For V2ZnO6 (C2), the change in volume per atom should reach -22.08 %, give or take 0.30 %. The setting varied is the pressure, and each run uses PBEsol in the unnamed plane-wave code. Runs are available only at the following settings: 5, 10, 15 and 20 GPa.

The search starts at 20 GPa, which gives -28.38 %. The search started at one end of the range of settings. That first value was too low, so the search has to head the other way. Trying 15 GPa gives -26.58 %.

A linear estimate from the last two runs points to about 2.5 GPa. The run is made at 5 GPa, the nearest available setting, and yields -21.96 %. The result lies within the tolerance, and the search is finished.

The following table gathers every run described so far, listed in the order they were done.

<table>
<tr><th>pressure (GPa)</th><th>change in volume (%)</th></tr>
<tr><td>20</td><td>-28.38</td></tr>
<tr><td>15</td><td>-26.58</td></tr>
<tr><td>5</td><td>-21.96</td></tr>
</table>